Calculations with LDA in the unnamed plane-wave code are used to identify which of 10 crystals of space group Imm2 reaches a volume per atom of 11.34 Å³, within 0.70 Å³. The candidates are treated one at a time.

Each candidate's mean atomic mass is known from the outset and appears in the table below.

| candidate | mean atomic mass (u) |
|---|---|
| ZrSiGe2O8 | 32.71 |
| MgCdHgTe3 | 120.02 |
| CuRhF8 | 31.84 |
| YSc2In2N5 | 47.85 |
| ZnCd2Te2Se | 104.06 |
| Si2Ge3C | 47.68 |
| YSc2Ga2N5 | 38.83 |
| FeCoNi | 57.82 |
| ZnCd2Te2S | 96.24 |
| YSc2Al2N5 | 30.28 |

Earlier results for crystals of space group Imm2 show that those with a higher mean atomic mass mostly also have a larger volume per atom, and this guides the choice among the candidates. Beginning with ZnCd2Te2S, the volume per atom is found to be 27.60 Å³. With the value above the target, YSc2Ga2N5 is chosen for its lower mean atomic mass of 38.83 u. Its result is 10.98 Å³. This crystal fulfils the requirement, and no further candidates need to be examined.